The share of Te replaced by Sb at which the density of states near the Fermi level of PtTe2 (CdI2 type) reaches 0.348 states/eV per atom, within 0.004 states/eV per atom, is determined from PBE+D3(BJ) calculations performed with GPAW. The search was confined to the discrete settings 0, 5.56, 8.33 and 16.67 %.

The search is started at 5.56 %, where 0.363 states/eV per atom is obtained.

Since the value is too high and its dependence on the setting is not yet known, a run at 0 % is added, giving 0.392 states/eV per atom.

A straight line through the last two runs reaches the target at about 8.4 %. The nearest available setting, 8.33 %, gives 0.346 states/eV per atom.

This result is within the tolerance, so the search was concluded.